**Finding the thickness of a film with (11-20) faces that gives MgCd2O3 (P3m1) the wanted minimum direct gap**

So here's the problem: for MgCd2O3 (P3m1), what thickness of a film with (11-20) faces gives a minimum direct gap of 1.50 eV, to within 0.04 eV? We'll work it out with r2SCAN calculations in the unnamed plane-wave code. The set of possible runs is limited to 3.5, 5.2, 7 and 8.7 Å.

We start at 8.7 Å and get 1.32 eV.

So the opening run was at the edge of the range, and it gave too low a value. There is no room to go further out, which means every remaining candidate is on one side. We take 5.2 Å next and get 1.65 eV.

Somewhere between 5.2 Å and 8.7 Å the target must be reached, so we try 7 Å next and get 1.49 eV.

Since this is within the tolerance of the target value, there is no need for another run.